# Step by step: choosing the biaxial strain in the (11-20) plane for a wanted volume per atom in Li (hcp)

The task was to find the biaxial strain in the (11-20) plane that brought the volume per atom of Li (hcp) to 21.1 Å³, within 0.1 Å³. Each run was an optB88-vdW calculation done in SIESTA. We restricted ourselves to 0, +1.2, +2.4 and +3.6 %, because no calculations could be carried out at any other setting.

As a starting point we chose 0 %. The result was 20.1 Å³. At this point the value was too low. We knew that stretching a crystal usually gives it more volume, so we chose +2.4 % as the next setting, on the side that this pointed to. It gave 20.7 Å³. A linear estimate from the last two runs put the target near +4.0 %. We used +3.6 %, the closest setting we could take, and obtained 21.1 Å³. This was within the tolerance, so the search stopped here.

The table below lists all the runs described above, in the order in which they were made.

```
strain (%),volume per atom (Å³)
0,20.1
2.4,20.7
3.6,21.1
```